### Search over biaxial strain in its plane for a chosen band gap of GeSnSe2 (single layer)

I want to know at which biaxial strain in its plane the band gap of GeSnSe2 (single layer) reaches 1.22 eV, within 0.02 eV. I answer this with LDA calculations in FLEUR. The crystal structures were relaxed beforehand with rev-vdW-DF2, not with the method used here. The available runs cover 0, +1.5, +3 and +4.5 % and nothing in between.

At 0 % the result is 0.77 eV. My first run used a setting at one end of the available range, and the value came out too low. That left only the settings on one side. I ran +3 % next, and it gave 1.08 eV. From a straight line through the last two runs I expect the target near +4.4 %, so I go to +4.5 %, the closest available. The result is 1.21 eV. This result meets the target within the tolerance, and three runs were enough.

For reference, here are all the runs from this entry, in the order they were made.

```
strain (%)  band gap (eV)
0                    0.77
3                    1.08
4.5                  1.21
```